Among 13 films that contain phosphorus, I look for an ionisation energy of 6.06 eV within 0.08 eV. Each candidate is calculated in turn with HSE06 in VASP. For the crystal structures, I relied on a prior relaxation performed with PBE. From earlier calculations, I have the following values of band gap for the candidates.

```
candidate            crystal structure                    film  band gap (eV)
InBPN(11-20)                       R3m                   5.1 Å            0.6
Al2SbP(110)                          –  8 Å, Sb at the surface            0.8
In6BiSb3P2(11-20)                    –   7 Å, P at the surface            0.8
Al4SbAsP2(11-20)                   R3m                   8.1 Å            1.6
Zn2Si2BiAsP2(11-20)                  –  8 Å, Bi at the surface            0.2
Li3LaSbP(11-20)                   P3m1                   8.9 Å            1.3
AlGaSbP(11-20)                    P3m1                   4.1 Å            2.3
Al4GaP5(11-20)                     R3m                   7.8 Å            2.1
AlInAsP(11-20)                     R3m                   8.2 Å            2.0
Al2InAs2P(100)                    Imm2                   4.1 Å            2.6
Li3PSe4(100)                     I-42m                   8.9 Å            2.1
Ga3As2P(010)                      Imm2                   6.0 Å            1.1
K4ZnP2(11-20)                     R-3m                  11.3 Å            1.1
```

In earlier results for films that contain phosphorus, candidates with a larger band gap mostly showed a higher ionisation energy. I choose the next candidate accordingly.

I begin with K4ZnP2(11-20) and find an ionisation energy of 2.98 eV.

Since the value is too low, the next candidate should have a larger band gap. I take Al2InAs2P(100) (2.6 eV), which yields 6.01 eV.

This crystal matches the target of 6.06 eV within the tolerance, so it is the one I was looking for. The search took two runs.